The question is which of these 8 crystals that contain arsenic has a formation energy of -1.8465 eV/atom, within 0.0600 eV/atom. The formation energy is calculated with MACE-MPA-0+D3(BJ) in MACE 0.3.16, one candidate at a time. Every candidate has a known mean atomic mass, shown in the following table.

```
candidate,mean atomic mass (u)
GaIn5As5P (Pm),87.45
In6SbAs2P3 (Cm),87.79
Cs2AsPH4O8 (Pm),31.48
Al3In3Sb3As2P (Cm),80.96
Ga3SbAs2 (Pm),80.13
SiPbAsP (R3m),85.30
GaIn3Sb2As2 (P-4m2),100.94
CsAsH2O4 (P2_1/m),34.23
```

In earlier results for crystals that contain arsenic, the mean atomic mass and the formation energy mostly rise together. A higher mean atomic mass therefore points to a higher formation energy, and that guides the choice.

The first candidate is Ga3SbAs2, with a formation energy of -0.2258 eV/atom. To bring the value down, the next candidate has a lower mean atomic mass: Cs2AsPH4O8 (31.48 u). The result is -1.8199 eV/atom. The value is acceptably close to -1.8465 eV/atom, which makes this crystal the answer.